Biaxial strain in the (010) plane needed for the target density of ZrAl2PbO6 (Imm2)

We look for the biaxial strain in the (010) plane at which ZrAl2PbO6 (Imm2) has a density of 7.085 g/cm³, within 0.010 g/cm³. All runs use SevenNet-l3i5 in SevenNet 0.13.0. Runs are possible only at -4.5, -3, -1.5 and 0 %.

Run 1 at 0 % gives 6.864 g/cm³. The value so far is too low. Since stretching a crystal usually lowers its density, the next run used −1.5 %, which gave 6.951 g/cm³. By a straight line through the last two points, the target lies near −3.8 %. At −4.5 %, the closest available, the result is 7.080 g/cm³. This is close enough to the target, and the search ends after three runs.